So for W4Te3Se5 (P3m1), we're looking for the strain along [1-100] under uniaxial stress where the minimum direct gap comes out at 0.67 eV, within 0.01 eV. The runs are PBE+D3(BJ), done in VASP. Runs are possible at -2.25, -1.5, -0.75 and 0 %. That's the full list.

At 0 %, the result is 0.59 eV. That's our starting point. Too low at the extreme setting. So we can drop that end and look only the other way. -1.5 % is next. The result is 0.67 eV. So the answer is -1.5 %, with 0.67 eV. We needed two runs to get there.